Progress report: pressure and the mean nearest-neighbour distance of KSnI3 (cubic perovskite)

The aim of this search is the pressure that brings the mean nearest-neighbour distance of KSnI3 (cubic perovskite) to 3.2246 Å within 0.0100 Å. All runs use PBEsol in VASP. For this question I am limited to the settings 0, 2, 4, 6 and 8 GPa, and I cannot place runs between them.

At 4 GPa I get 3.1508 Å.

The value so far was too low. Since pressure usually brings the atoms closer together, I moved to 2 GPa, on the side this points to, and obtained 3.2202 Å. This is within the tolerance, so I stopped the search after two runs.